Matching a wanted volume per atom across crystals of space group Pmn2_1

Which of 10 crystals of space group Pmn2_1 has a volume per atom of 7.82 Å³, within 0.30 Å³? We calculate the volume per atom for one candidate at a time, with SevenNet-0 in SevenNet.

The table gives the known mean atomic mass of each candidate.

```
candidate  mean atomic mass (u)
YTi2AgO6                   38.9
FePI                       71.2
Fe3NiB4                    33.7
LiAgCl2                    46.4
SnSiO4                     35.1
YTi2CuO6                   34.4
YTi2AuO6                   47.8
PdPtSiGe                  100.6
HgSO4                      49.4
PtIrGe2                   133.1
```

Earlier data on crystals of space group Pmn2_1 show a trend. Those with a higher mean atomic mass mostly also have a larger volume per atom. We let this trend guide the search. First we calculate PdPtSiGe. We get 16.04 Å³. Above the target. Next comes LiAgCl2, with a lower mean atomic mass of 46.4 u. It gives 24.45 Å³. LiAgCl2 breaks the rule of thumb. Its result moves away from the target. The mean atomic mass alone does not decide. We continue. We need a lower value, so we move to a lower mean atomic mass. YTi2CuO6 has 34.4 u and gives 11.57 Å³. Too high. Fe3NiB4 has a lower mean atomic mass, 33.7 u. Its result is 7.95 Å³. So this crystal is the one we want. The search ends.